We determine the share of N replaced by P at which the lattice parameter b of Ge2N2O (Cmc2_1) reaches 5.786 Å to within 0.002 Å, using PBEsol calculations in the unnamed code. The settings considered here are limited to 0, 4.17, 6.25 and 12.5 %.

Starting at 12.5 %, we obtain 5.833 Å. The starting setting lay at the end of the available range and produced a value that was too high. Only settings on one side are thus admissible, and 6.25 %, tested next, gives 5.805 Å. A linear estimate based on the last two runs places the target near 2.0 %. The closest setting available is 0 %, which yields 5.785 Å. As this matches 5.786 Å within the tolerance, the procedure is complete after three runs.

For reference, the complete set of runs is given below in order of execution.

| share replaced (%) | b (Å) |
|---|---|
| 12.5 | 5.833 |
| 6.25 | 5.805 |
| 0 | 5.785 |